Tuning the c-axis product of resistivity and mean free path of TiAl (P4/mmm) by pressure

Calculations with vdW-DF-cx in VASP were used to locate the pressure at which the c-axis product of resistivity and mean free path of TiAl (P4/mmm) came to 10.071 ×10⁻¹⁶ Ω m², within 0.020 ×10⁻¹⁶ Ω m². Only the settings 0, 2, 4, 6 and 8 GPa were available for the calculations.

We started at 0 GPa and obtained 10.361 ×10⁻¹⁶ Ω m². With the first result too high at an end of the available range, all remaining candidates lay on a single side. 2 GPa was tried next and gave 10.224 ×10⁻¹⁶ Ω m². Drawing a straight line through the last two points gave an estimate of about 4.2 GPa. The nearest available setting was 4 GPa, which gave 10.076 ×10⁻¹⁶ Ω m². The target of 10.071 ×10⁻¹⁶ Ω m² was thus met within the tolerance, and no further runs were made.